At which strain along [0001] under uniaxial stress does the maximum zone-centre phonon frequency without LO shift of Ti (hcp) reach 186.5 cm⁻¹, within 0.7 cm⁻¹? This is answered with PBEsol calculations in VASP. The accessible settings are limited to 0, +0.75, +1.5 and +2.25 %, and no intermediate values can be run.

At 0 %, the first run gives 194.3 cm⁻¹.

With the first run at the end of the available range and its result too high, all remaining candidates lie on one side. +1.5 % is tried next and gives 181.2 cm⁻¹.

A straight line through the last two runs reaches the target at about +0.89 %. The nearest available setting is +0.75 %, which gives 186.2 cm⁻¹.

This is within the tolerance of the target, and the search ends.